For GaIn3Sb2As2 (R3m), the strain along [11-20] under uniaxial stress is sought at which the transverse strain equals -0.277 %, with a tolerance of 0.030 %. The values are obtained from calculations with PBE in VASP 6.6.1. Only the settings -1, -0.5, +0.5 and +1 % are accessible to calculation.

At -1 %, the first run produces a value of 0.272 %. The result so far is too high. The relation that a crystal that is stretched in one direction usually shrinks across it determines the side on which the search continues, and the calculation at -0.5 % yields 0.146 %. According to a linear estimate from the last two runs, the target lies at about +1.18 %. The calculation is carried out at +1 %, the nearest available setting, and produces -0.273 %. The result is therefore close enough to the target of -0.277 %, and the search ends after three runs.